The aim is a band gap of 2.08 eV for MgTe (zinc blende), within 0.01 eV. The biaxial strain in the plane normal to [110] required is searched for with PBEsol in the unnamed plane-wave code. No settings other than -4.2, -2.99, -0.8 and 0 % were considered in the runs.

At 0 %, the first run yields 2.35 eV. The first run was made at the extreme setting and gave a value that is too high, so only settings on one side remain. The next run, at -2.99 %, gives 2.25 eV. The direction was correct, though the target was not yet reached. At -4.2 %, further along, 2.08 eV is obtained. This is within the tolerance, and the search is ended.